**Searching among crystals that contain platinum for a wanted density**

Our question: among 9 crystals that contain platinum, which one has a density of 14.5 g/cm³, to within 0.2 g/cm³? Each candidate is calculated separately with PBEsol in GPAW 26.7.0.

Before starting, it helps to list what we already know: the mean atomic mass of every candidate.

| candidate | mean atomic mass (u) |
|---|---|
| Cu3Pt2 (P-3m1) | 116 |
| Pt2Re2SnSb (R3m) | 167 |
| NiPtRu2 (P-6m2) | 114 |
| PtSi (I-4m2) | 112 |
| YPt2Si2 (P4/nmm) | 107 |
| NiPdPt2Si2Ge2 (Pm) | 95 |
| Ni2PdPt (I-4m2) | 105 |
| PtSn3S8 (R-3m) | 67 |
| Pt2BC2 (I4/mmm) | 85 |

Earlier results tell us something helpful about crystals that contain platinum: those with a higher mean atomic mass mostly have a higher density. We let this guide the search. To begin, we take Cu3Pt2, which gives 13.0 g/cm³. The result is below the target. Following the rule of thumb, we move to a higher mean atomic mass and choose Pt2Re2SnSb (167 u), which gives 14.5 g/cm³. This crystal matches the target closely enough, and the search is complete.